# Selecting crystals that contain titanium by band gap

The task is to identify which of 14 crystals that contain titanium has a band gap within 0.07 eV of 3.25 eV, calculating the band gap with PBE+U in SIESTA for one candidate at a time. Crystal structures were taken from earlier LDA relaxations.

The mean atomic mass of each candidate is known in advance:

| candidate | mean atomic mass (u) |
|---|---|
| BaCaTi2O6 (I-42m) | 36.9 |
| NaLaTi2O6 (P4/mmm) | 35.4 |
| TiSiO4 (Cmmm) | 23.3 |
| ZrTiMn2O6 (R3) | 34.5 |
| LiLaTi2O6 (Pmm2) | 33.8 |
| Ba2Ca2HfTi3O12 (P-4) | 43.4 |
| Ba2Ca2Hf3TiO12 (P-4) | 56.5 |
| La2Ti3Ag2O10 (I4/mmm) | 46.9 |
| ZrTi2Pb3O9 (Cmmm) | 63.5 |
| BaCaHfTiO6 (I-4) | 50.0 |
| Li2TiMoO6 (R-3) | 25.4 |
| HfTiMn2O6 (R3) | 43.2 |
| TiMn2SnO6 (R3) | 37.2 |
| Ca2LiLaTi4O12 (I4/mmm) | 30.5 |

For crystals that contain titanium, earlier results indicate that the band gap is mostly larger where the mean atomic mass is higher. The choice of candidates follows this trend.

We start with ZrTiMn2O6: 1.87 eV.

The result falls short of the target. Moving to a higher mean atomic mass, we take Ba2Ca2Hf3TiO12 (56.5 u), which gives 3.21 eV.

This value matches the target of 3.25 eV within the tolerance, so the search ends with this crystal.